The goal is a density of states near the Fermi level of 0.876 states/eV per atom, with a tolerance of 0.020 states/eV per atom. We go through 9 crystals of space group Pmma one at a time and calculate the density of states near the Fermi level with TPSS in VASP 6.6.1. A relaxation with PBEsol precedes these calculations and supplies the crystal structures. The mean atomic mass of each candidate is already known and appears in the table below.

| candidate | mean atomic mass (u) |
|---|---|
| WMo3 | 117.9 |
| PtSi | 111.6 |
| SiSn | 73.4 |
| IrMo | 144.1 |
| AgMo | 101.9 |
| TiPt | 121.5 |
| HfTiGe2 | 92.9 |
| PtMo | 145.5 |
| PtRe | 190.6 |

The search draws on earlier results for crystals of space group Pmma, which show that a higher mean atomic mass mostly comes with a higher density of states near the Fermi level.

A calculation on SiSn opens the search and returns 0.131 states/eV per atom. Too low, so we turn to PtMo, whose mean atomic mass of 145.5 u is higher. It gives 0.698 states/eV per atom. To bring the result up toward the target, we choose a higher mean atomic mass: PtRe with 190.6 u, giving 0.876 states/eV per atom. This crystal matches the target of 0.876 states/eV per atom, so no further candidate is needed.